**Tuning the density of NbMoN2 (P6_3/mmc) through the biaxial strain in the (0001) plane**

For NbMoN2 (P6_3/mmc), we look for the biaxial strain in the (0001) plane that brings the density to 8.60 g/cm³, allowing a tolerance of 0.04 g/cm³. Each run is a PBE calculation in Quantum ESPRESSO 7.5. Only the following settings can be computed: -3, -1.5, 0, +1.5 and +3 %.

At -3 %, the first calculation yields 9.02 g/cm³.

We know that stretching a crystal usually lowers its density. With the current value too high, this points to 0 % as the next setting, and the run there gives 8.62 g/cm³.

The result is within the tolerance of the target value, so no further runs are needed. In total the search took two runs.